# Finding the pressure that gives Mn3Sn (P6_3/mmc) a desired volume per atom

To find out which pressure gives Mn3Sn (P6_3/mmc) a volume per atom of 12.949 Å³, within 0.020 Å³, we carry out a series of PBEsol calculations in VASP 6.6.1. Calculations are available only at the following settings: 0, 2, 4 and 6 GPa.

The first run, at 0 GPa, gives 13.250 Å³.

With the result too high, we can rely on a simple physical fact: pressure lowers the volume per atom. The setting that this suggests next is 4 GPa, and it gives 12.958 Å³.

This is close enough to 12.949 Å³ to end the search, which took two runs in total.